**Solution: picking one of the crystals of space group Cm with a set bulk modulus**

From 10 crystals of space group Cm, find one with a bulk modulus of 137.67 GPa, to within 7.00 GPa. Candidates are calculated singly with PET-OMat-S+D3(BJ) in UPET 0.3.1. Earlier calculations give the following values of volume per atom for the candidates.

| candidate | volume per atom (Å³) |
|---|---|
| Pt2Sn2SeS7 | 20.88 |
| Si7SnC8 | 10.92 |
| TaNb2Sb3 | 20.79 |
| Mg4Te3S | 29.88 |
| Bi6Te4Se3S2 | 30.07 |
| Cs4ZrHfIBr11 | 36.63 |
| AsPTeSe2 | 23.52 |
| Cd3HgTeSe2S | 29.36 |
| Sc5GaInN7 | 11.22 |
| Sn5Se7S3 | 24.89 |

For crystals of space group Cm, earlier results suggest that a larger volume per atom mostly comes with a lower bulk modulus. The candidates are picked with this in mind.

Candidate one, AsPTeSe2, has a bulk modulus of 35.30 GPa.

The result lies below the target, so Sc5GaInN7, whose volume per atom is smaller at 11.22 Å³, is tried. It gives 199.58 GPa.

The result lies above the target, so TaNb2Sb3, whose volume per atom is larger at 20.79 Å³, is tried. It gives 140.59 GPa.

After three runs, TaNb2Sb3 gives 140.59 GPa and so meets the target of 137.67 GPa.